**The pressure at which TiO2 (Fd-3m) reaches a target mean nearest-neighbour distance**

We determine the pressure for which the mean nearest-neighbour distance of TiO2 (Fd-3m) equals 1.815 Å within 0.002 Å, and we do so by running PBE calculations in SIESTA 5.4.2. For this question, the available settings are 0, 1.5, 3 and 4.5 GPa, and we cannot compute any values in between.

The search starts at 1.5 GPa, where the result is 1.809 Å. The current value is too low, and pressure usually brings the atoms closer together. The next setting is therefore 0 GPa. It returns 1.819 Å. Settings 0 GPa and 1.5 GPa sit next to each other, and their results enclose 1.815 Å. Neither one is close enough, so the search ends without a match. The nearest result comes from 0 GPa (1.819 Å). Interpolating linearly between them gives about 0.6 GPa.